# Tuning the density of NbAl3 (I4/mmm) by pressure

For NbAl3 (I4/mmm), the pressure giving a density of 4.831 g/cm³, within 0.020 g/cm³, is located through PBE calculations in SIESTA. Permitted settings for the runs are 0, 5, 10 and 15 GPa. Intermediate values are not available.

The search begins at 0 GPa, with a result of 4.510 g/cm³. Pressure raises the density. As the value is too low, 5 GPa is the next setting to try. It gives 4.677 g/cm³. A straight-line estimate gives about 9.6 GPa. The nearest setting, 10 GPa, yields 4.828 g/cm³. With this result inside the tolerance, the search ends. It took three runs.